We had 11 point defects in crystals that contain sulfur and wanted one with a maximum gap near the Fermi level of 2.991 eV, give or take 0.100 eV. Each candidate took its own r2SCAN calculation in VASP, one after the other. Here is the distance to the site's neighbours for each candidate, as known from earlier calculations.

```
candidate,crystal structure,defect,mean distance to neighbours (Å)
Pb5Se4S,Immm,25% P,2.945
Al2CdS4,I-4,"Si-doped, cell of 35 atoms",2.180
ZrHfS4,–,"25% Ta, sheet",2.471
NaLuS2,R-3m,"K-doped, cell of 28 atoms",2.985
CdAg2SnSeS3,Cm,16.7% Cl,2.798
Pb2SeS,R-3m,"14.3% P, +1.5% biaxial strain in the (0001) plane",2.917
KCSN,Pbcm,12.5% Ca,2.514
Sr2MgSO6,Fm-3m,"Li-doped, cell of 40 atoms",2.120
MgZn4S5,R3m,6.67% P,2.445
Pb4TeSe2S,Pmmm,"P-doped, cell of 32 atoms",2.945
InAg2BiS4,Pmn2_1,12.5% Cl,2.858
```

Earlier work on point defects in crystals that contain sulfur had shown that a larger distance to the site's neighbours mostly meant a smaller maximum gap near the Fermi level, so we chose accordingly. Our first calculation was for P-doped Pb4TeSe2S and gave a maximum gap near the Fermi level of 0.346 eV. Since the result was below the target, we moved to a smaller distance to the site's neighbours and took MgZn4S5 with 6.67% P (2.445 Å), which gave 1.660 eV. That was too low, so the next crystal had a smaller distance to the site's neighbours. It was Li-doped Sr2MgSO6, with 2.120 Å, and it gave 3.259 eV. Joining the last two results with a straight line, we put the target at a distance to the site's neighbours of roughly 2.174 Å. We took Si-doped Al2CdS4, the closest one left at 2.180 Å, and got 3.028 eV. That result met the target, and we were done after four runs.